Searching crystals of two elements for a target Debye temperature

Target: a Debye temperature of 571 K, within 20 K. Candidates: 11 crystals of two elements. Method: PET-OMat-S in UPET 0.3.1, one candidate per run.

The table lists the mean nearest-neighbour distance for each candidate, taken from earlier calculations.

| candidate | structure | mean nearest-neighbour distance (Å) |
|---|---|---|
| Mg7Pd3 | Im-3m | 2.73 |
| Al2Se3 | R-3c | 2.55 |
| AcLa | P4/mmm | 3.85 |
| Ta3Ga | Pm-3n | 2.68 |
| Hg2Pd | P4/mmm | 2.84 |
| Si13Ge | R3m | 2.37 |
| Al2S3 | R-3c | 2.40 |
| WMo3 | P2/m | 2.74 |
| Sn3As4 | P-43m | 2.69 |
| Si7Sn5 | Cm | 2.49 |
| Fe4Pd | I4/mmm | 2.51 |

In earlier results for crystals of two elements, those with a larger mean nearest-neighbour distance mostly have a lower Debye temperature. The choice of candidate follows this trend.

For Si7Sn5, the first candidate, the Debye temperature comes out as 315 K. Below the target. Next is Si13Ge, whose mean nearest-neighbour distance is smaller at 2.37 Å, giving 581 K. With this result, the crystal sought is found after two runs.